The question is at which biaxial strain in the (0001) plane the density of Nb2CN (R-3m) reaches 7.883 g/cm³, within 0.008 g/cm³. I answered it with SevenNet-l3i5 calculations in SevenNet 0.13.0. The set of possible settings is fixed: -2.25, -1.5, -0.75 and 0 %.

Starting at 0 %, the result is 7.832 g/cm³. So far the value is too low. The next setting follows from the fact that stretching a crystal usually lowers its density, which points to -0.75 %. Its result is 7.883 g/cm³. That result is within the tolerance of the target, which ends the search.